# Finding the biaxial strain in the (001) plane at which MnSi (P2_13) reaches a target density

Here the biaxial strain in the (001) plane is varied until the density of MnSi (P2_13) comes to 6.036 g/cm³, allowing 0.010 g/cm³ either way. Each run is a PET-OMat-S calculation in UPET. Runs can be set up at -2.25, -1.5, -0.75 and 0 %, but not at any setting other than these.

At 0 % the result is 5.964 g/cm³.

Here it helps to recall that stretching a crystal usually lowers its density. The value is currently too low, so the next run uses −0.75 % and gives 6.034 g/cm³.

That counts as a match for the target, and the search is finished after two runs.